Searching films that contain tin for a wanted value of minimum direct gap

Using HSE06 in the unnamed code, we calculated the minimum direct gap of one candidate at a time, looking among 10 films that contain tin for a value of 2.920 eV within 0.090 eV.

Earlier calculations had given the mean nearest-neighbour distance for every candidate. These values are collected in the following table.

| candidate | crystal structure | film | mean nearest-neighbour distance (Å) |
|---|---|---|---|
| Ca2SnO4(100) | Pbam | 14.3 Å | 2.13 |
| CdSnO3(11-20) | R3c | 11.1 Å | 2.05 |
| Ag2SnSeS2(100) | Cmc2_1 | 18.3 Å | 2.44 |
| Cd2SiSnP4(100) | I-4 | 14.4 Å | 2.36 |
| Sr2SnO4(110) | Cmce | 13.0 Å | 2.13 |
| Sn2Te5(100) | C2/m | 5.8 Å | 2.82 |
| CaSnO3(10-11) | R-3 | 13.6 Å | 2.07 |
| SnPb3O6(11-20) | R-3 | 5.9 Å | 2.07 |
| SnO2(110) | Pbcn | 11.0 Å | 2.01 |
| MgSn2Pb2Se5(010) | Imm2 | 12.0 Å | 2.75 |

Among films that contain tin, earlier results showed that the minimum direct gap was mostly smaller where the mean nearest-neighbour distance was larger. The search followed this trend.

A first run was made for CdSnO3(11-20), giving 2.228 eV. Since the value was below the target, the search moved to a smaller mean nearest-neighbour distance with SnO2(110), at 2.01 Å, which gave 2.903 eV. The result was within the tolerance of the target, which identified this crystal as the one sought.